To find the biaxial strain in the (0001) plane that brings the strain normal to the plane of GaInSe2 (P-6m2) to −0.45 % (within 0.09 %), I ran a series of r2SCAN+D3(BJ) calculations in VASP. The only settings I can do runs at are -1.6, -0.8, +0.8 and +1.6 %.

My first run was at −1.6 %, which gives 0.81 %.

So far the value is too high. We know that a crystal that is stretched in a plane usually gets thinner across it, so the next setting I tried was +0.8 %. It gave −0.42 %.

That falls inside the tolerance, and the search took two runs in total.